Here the pressure is varied until the calculated density of Ag2O (Pn-3m) lies within 0.040 g/cm³ of 7.412 g/cm³. All runs use r2SCAN in VASP. The available settings are 0, 3, 6 and 12 GPa, and runs at any other setting are not possible.

Starting at 12 GPa, the workflow obtains 7.986 g/cm³. The latest result is too high. The next setting is taken from the side indicated by the fact that pressure raises the density, so the search proceeds to 6 GPa, where the value is 7.616 g/cm³. The linear estimate from the last two runs is about 2.7 GPa. Taking the nearest available setting, 3 GPa, the calculation gives 7.405 g/cm³. With this, the target of 7.412 g/cm³ is met within the tolerance, and no further runs are needed.